Screening crystals of space group P-43m that contain arsenic for a target band gap

I ask which of 8 crystals of space group P-43m that contain arsenic has a band gap of 1.90 eV, within 0.04 eV, and calculate the band gap for one candidate at a time with PBE0 in VASP 6.6.1. The structures used here had been relaxed beforehand with PBE, not with the method of the calculations themselves.

The mean atomic mass of each candidate is already known and is listed below.

```
candidate,mean atomic mass (u)
In4SbAs3,100.73
In4AsP3,78.39
Ga3BAs4,64.96
NaSc3HgAs4,73.13
Ga4SbAs3,78.18
Ga3InAs4,77.96
Al4SbAs3,56.81
In4As3P,89.38
```

For crystals of space group P-43m that contain arsenic, earlier results show that a smaller band gap mostly comes with a higher mean atomic mass. This guides my choice among the candidates.

A first calculation, for Al4SbAs3, gives a band gap of 2.15 eV.

To bring the value down I take Ga3BAs4, whose mean atomic mass of 64.96 u is higher. It yields 1.87 eV.

The search is complete after two runs, since this is the crystal sought.